Here is how I found the number of layers at which SnSeS (P3m1) has a band gap of 0.91 eV, to within 0.02 eV. All runs were done with r2SCAN+rVV10 in VASP 6.6.1. I should add that the structures used here had already been relaxed with PBE+D3(BJ). I should add that I can only run the calculations at 1, 2, 3 and 4 layers and at nothing in between.

The first run, at 1 layer, gave 1.20 eV. Because the run at the end of the range already gave too high a value, the remaining candidates all lay on one side of it. Of those, 2 layers was next, and it gave 1.09 eV.

Going on in the same direction, to 3 layers, seemed the natural next step, since the last one had not gone far enough. The result there was 0.91 eV. Since this lies within the tolerance, the search was complete after three runs.